Which of the point defects in crystals that contain arsenic has the wanted change in volume per atom?

This search goes through 11 point defects in crystals that contain arsenic, calculating one change in volume per atom at a time with r2SCAN+D3(BJ) in the unnamed code, until one comes within 0.100 % of 1.029 %. We start from the distance to the site's neighbours of each candidate, which earlier calculations have already provided:

```
candidate    crystal structure                      defect  mean distance to neighbours (Å)
KHgAs                 P6_3/mmc  In-doped, cell of 24 atoms                             2.63
Al2AsP                    P3m1  Se-doped, cell of 48 atoms                             2.53
GaInAs2                    R3m  Sn-doped, cell of 28 atoms                             2.69
Ga2In2As3P                 R3m  Sn-doped, cell of 32 atoms                             2.59
GaB5As6                     Cm  Se-doped, cell of 36 atoms                             2.14
InAs               zinc blende  Ru-doped, cell of 32 atoms                             2.37
Al6SbAs5                  P3m1  Si-doped, cell of 48 atoms                             2.42
In4As3P                   Cmm2                    16.7% Sn                             2.76
SrCu4As2                  R-3m  Se-doped, cell of 28 atoms                             2.49
As2S3                     C2/m  Se-doped, cell of 30 atoms                             2.57
Al2In2Sb3As                 Pm  Te-doped, cell of 32 atoms                             2.84
```

We can narrow the search with a trend seen in earlier results for point defects in crystals that contain arsenic: those with a larger distance to the site's neighbours mostly also have a larger change in volume per atom. The first candidate is Ru-doped InAs, with a change in volume per atom of -1.469 %. Since the result is below the target, we look for a larger distance to the site's neighbours. In4As3P with 16.7% Sn, at 2.76 Å, gives 2.867 %. Drawing a straight line through the previous two points, the target should be near a distance to the site's neighbours of 2.59 Å. The nearest remaining candidate is Sn-doped Ga2In2As3P, at 2.59 Å, which gives 1.011 %. Since this is close enough to 1.029 %, we have found the crystal and stop here after three runs.